Here we search for the biaxial strain in the (0001) plane that gives WSe2 (P6_3/mmc) a density of 9.81 g/cm³, with a tolerance of 0.03 g/cm³, by running PET-OMat-S+D3(BJ) calculations in UPET. Runs are available at -3.6, -2.4, -1.2 and 0 % and at no other settings.

A first calculation at 0 % yields 9.46 g/cm³. Our current value is too low. Because stretching a crystal usually lowers its density, the next run uses -2.4 %, and the result is 9.80 g/cm³. That result is close enough to 9.81 g/cm³, and we can stop.